Which of 9 crystals that contain tellurium has an effective electron mass of 0.25 mₑ, within 0.01 mₑ? I calculated the effective electron mass with PBE in VASP 6.6.1, one candidate at a time.

The table below lists the band gap of each candidate, taken from earlier calculations.

```json
[
  {"candidate": "CdPb4Te4Se (R3m)", "band gap (eV)": 0.71},
  {"candidate": "Mg4TeS3 (Amm2)", "band gap (eV)": 1.61},
  {"candidate": "BeCd2Te2Se (P3m1)", "band gap (eV)": 0.52},
  {"candidate": "Ba2WTeO8 (I-4)", "band gap (eV)": 2.95},
  {"candidate": "Zn3CdTe2Se2 (P-4m2)", "band gap (eV)": 0.69},
  {"candidate": "MgCd2HgTe4 (Cm)", "band gap (eV)": 0.58},
  {"candidate": "CaTe (rock salt)", "band gap (eV)": 1.56},
  {"candidate": "Zn5Te3Se2 (R3m)", "band gap (eV)": 0.49},
  {"candidate": "CuAg2TeS3I (Cm)", "band gap (eV)": 0.73}
]
```

Among crystals that contain tellurium, earlier results show that those with a larger band gap mostly have a larger effective electron mass. I used this to guide the choice.

A first run for Zn3CdTe2Se2 gives 0.07 mₑ.

The result lies below the target, so the next candidate was CaTe, with a larger band gap of 1.56 eV. Its result is 0.36 mₑ.

Since the result is too high, the next candidate has a smaller band gap. I chose CuAg2TeS3I (0.73 eV), which gives 0.25 mₑ.

This is the crystal sought, with a value that matches 0.25 mₑ within the tolerance.